This search runs through 12 crystals of two elements one by one. It stops at a minimum optical phonon frequency of 19 cm⁻¹, within 4 cm⁻¹. All calculations use PET-OMat-S in UPET 0.3.1.

Known values of the bulk modulus, from earlier calculations, are as follows:

| candidate | bulk modulus (GPa) |
|---|---|
| Y3Ag4 (R-3) | 65.4 |
| CoCu (Amm2) | 166.9 |
| VCu2 (Immm) | 160.5 |
| WMo3 (Cmme) | 258.0 |
| LaSm (R-3m) | 27.0 |
| Si3Sn (P3m1) | 68.2 |
| NiAg2 (Immm) | 114.0 |
| Nb3Al8 (C2/m) | 125.7 |
| Cr5Ni (Cmmm) | 164.4 |
| WMo6 (C2/m) | 253.9 |
| La3Al (Cu3Au type) | 35.5 |
| Tl2Te5 (I4/m) | 17.5 |

For crystals of two elements, bulk modulus and minimum optical phonon frequency tend to rise together. Earlier results show a higher bulk modulus mostly paired with a higher minimum optical phonon frequency. This steers the choice. The first candidate is WMo6. Its minimum optical phonon frequency comes out at 109 cm⁻¹. The result exceeds the target. So the search moves to a lower bulk modulus, picking Si3Sn (68.2 GPa). The result is 74 cm⁻¹. Too high. LaSm, with a lower bulk modulus of 27.0 GPa, comes next. It yields 33 cm⁻¹. That is too high. The next candidate has a lower bulk modulus: Tl2Te5, at 17.5 GPa. It gives 20 cm⁻¹. The result matches 19 cm⁻¹. This crystal is the answer.